# Elastic constant C11 across crystals of two elements: finding a suitable candidate

Using MACE-MPA-0 in MACE 0.3.16, we calculate the elastic constant C11 of 13 crystals of two elements one by one until we find a value within 8.00 GPa of 62.04 GPa.

The volumes per atom of the candidates, known from earlier calculations, are as follows:

\begin{tabular}{lr}
\hline
candidate & volume per atom (Å³) \\
\hline
Co2Cu (P-3m1) & 11.231 \\
PtMo3 (Cu3Au type) & 15.664 \\
GeSe (rock salt) & 22.690 \\
Ta2Ag (CdI2 type) & 17.883 \\
InIr3 (Cu3Au type) & 15.792 \\
FeSi (P2\_13) & 10.744 \\
Fe5Cu3 (I4/mmm) & 11.952 \\
SrBr2 (fluorite) & 34.333 \\
Al2Ru (P4/mmm) & 16.779 \\
Pd3Ru (Cu3Au type) & 14.895 \\
GaAs (rock salt) & 18.955 \\
GeS (rock salt) & 20.307 \\
NiMo2 (I4/mcm) & 13.882 \\
\hline
\end{tabular}

Earlier results for crystals of two elements show that those with a larger volume per atom mostly have a lower elastic constant C11. We use this to guide the choice of the next candidate.

We start with FeSi. It gives 360.45 GPa. To bring the value down toward the target, we try a larger volume per atom. SrBr2, at 34.333 Å³, gives 58.04 GPa. That meets the requirement, and this crystal is the one the search was after. The search took two runs.